**Biaxial strain in the (001) plane and the maximum zone-centre phonon frequency without LO shift of AlInSbAs (Pmm2)**

At which biaxial strain in the (001) plane does the maximum zone-centre phonon frequency without LO shift of AlInSbAs (Pmm2) reach 327.6 cm⁻¹, within 0.4 cm⁻¹? Calculations with PET-MAD-S 1.6 in UPET answer this. Only the settings -1, -0.5, 0, +0.5 and +1 % are available for runs.

First, a run at +1 %. It gives 322.0 cm⁻¹. The search started from an extreme setting. That run gave a value that was too low. All remaining settings therefore lie on one side. The next choice was +0.5 %, which gave 324.4 cm⁻¹. By a linear estimate from the last two runs, the target lies near −0.17 %. The closest setting is 0 %. Its result is 326.8 cm⁻¹. The value moved the right way but has not reached the target. We continue to −0.5 %. It yields 329.0 cm⁻¹. Two neighbouring settings, −0.5 % and 0 %, bracket the target of 327.6 cm⁻¹. Their results both fall outside the tolerance. No other settings lie between them. The best is 0 %, with 326.8 cm⁻¹. Interpolating in a straight line gives about −0.18 %.

The following table gives every run, in the order of calculation.

| strain (%) | max. phonon at Γ, no LO shift (cm⁻¹) |
|---|---|
| 1 | 322.0 |
| 0.5 | 324.4 |
| 0 | 326.8 |
| −0.5 | 329.0 |